At which shear strain between [001] and [110] does the minimum direct gap of ZnTe (zinc blende) reach 1.179 eV, within 0.008 eV? We answer this with PBEsol calculations in VASP. We can run calculations only at 0, +1.5, +3 and +4.5 %.

The search begins at +3 %, with a result of 1.130 eV. The value lies below the target. A single run gives no direction, so we try 0 % next and obtain 1.236 eV. The last two runs, joined by a straight line, point to roughly +1.6 %. At +1.5 %, the nearest available setting, the result is 1.185 eV. The result matches the target of 1.179 eV within the tolerance, and the search stops after three runs.